Which of 14 crystals of four elements has a longitudinal speed of sound of 7.18 km/s, to within 0.10 km/s? We calculate the longitudinal speed of sound with PBE in the unnamed plane-wave code, one candidate at a time. Earlier calculations give the following values of volume per atom for the candidates.

```
candidate            volume per atom (Å³)
ZnCdGeO4 (Pmma)                    12.168
HfTiMo2C4 (C2/m)                   10.828
Zr4Ni3PdSn4 (P-43m)                20.000
Ga3InSb2As2 (Fmm2)                 28.252
ZnInTlO4 (R3m)                     14.180
AlGa3In4O12 (R3)                   11.246
HfWSiC (Pmmm)                      14.518
SrSn2PbO6 (P4/mmm)                 13.937
NaSc2HgTe4 (P4/mmm)                27.849
CdCu3SeS3 (Amm2)                   20.214
Al8Fe4CoNi3 (Pm-3m)                11.815
Zn4Cd3HgSe8 (R3m)                  26.655
Ba2ZrNbO6 (P4/mmm)                 14.557
LiSn2BiO6 (P4/mmm)                 13.445
```

For crystals of four elements, earlier results suggest that volume per atom and longitudinal speed of sound mostly move in opposite directions. A candidate with a larger volume per atom is therefore likely to have a lower longitudinal speed of sound, and we choose accordingly.

Starting with Zn4Cd3HgSe8, we obtain 3.66 km/s. The result is below the target. We therefore try HfTiMo2C4, with a smaller volume per atom of 10.828 Å³, and obtain 7.71 km/s. A straight line through the last two results puts the target at a volume per atom of about 12.899 Å³. Among the crystals left, LiSn2BiO6 comes nearest, with 13.445 Å³, and it gives 5.90 km/s. By a straight-line estimate, we want a volume per atom of about 11.594 Å³. The remaining candidate closest to this is Al8Fe4CoNi3, at 11.815 Å³, and it gives 7.24 km/s. That is close enough to the target of 7.18 km/s, so this crystal is our answer.